Which of 9 crystals of space group Amm2 has a minimum direct gap of 1.701 eV, within 0.080 eV? The minimum direct gap is calculated for one candidate at a time, with RPBE in SIESTA. The table below lists the formation energy of every candidate, taken from earlier calculations.

| candidate | formation energy (eV/atom) |
|---|---|
| KYHf2O6 | -3.122 |
| TaNbTl6O8 | -1.618 |
| KScHf2O6 | -3.026 |
| ZrTiSn2O6 | -2.272 |
| Ba2ZrTiO6 | -3.153 |
| KHf2BiO6 | -2.569 |
| Mg2ZrTiO6 | -2.702 |
| BaSrZr2O6 | -3.312 |
| KLaHf2O6 | -3.192 |

Earlier results for crystals of space group Amm2 show that those with a higher formation energy mostly have a smaller minimum direct gap. This guides the choice of the next candidate. Starting with KScHf2O6, the minimum direct gap is found to be 3.518 eV. This is too high, so a crystal with a higher formation energy is chosen next: TaNbTl6O8, with a formation energy of -1.618 eV/atom. It gives 1.368 eV. This is too low, so a crystal with a lower formation energy is chosen next: ZrTiSn2O6, with a formation energy of -2.272 eV/atom. It gives 1.721 eV. Since this is within the tolerance, this crystal is the one that was looked for.